This search looks for the biaxial strain in the (010) plane that brings the volume per atom of TiTaSiGe (Pmmm) to 15.55 Å³, to within 0.03 Å³, using PBE in VASP. Runs are available at -3, -2, -1 and 0 % and at no other settings.

Starting at 0 %, the calculation returns 15.95 Å³.

So far the result is too high. Physics offers a guide here: stretching a crystal usually gives it more volume. Following that hint, the next run uses -1 % and yields 15.74 Å³.

On a linear estimate, the target lies at about -1.9 %. The nearest setting that can be used is -2 %, and it gives 15.53 Å³.

That is within the tolerance, so the search ends there, after three runs.